The task is to find the biaxial strain in the (100) plane at which the mean nearest-neighbour distance of TiO2 (P4_2/mnm) reaches 1.944 Å, within 0.003 Å. We answer it with optB86b-vdW calculations in VASP. Here the available settings are -3, -1.5, 0, +1.5 and +3 %, and results exist for no others.

Starting at 0 %, the result is 1.956 Å.
The result up to now is too high. It is known that stretching a crystal usually moves its atoms apart, so the setting should be changed in that sense, and we therefore try -1.5 %, obtaining 1.944 Å.
This is within the tolerance, so the search ends here after two runs.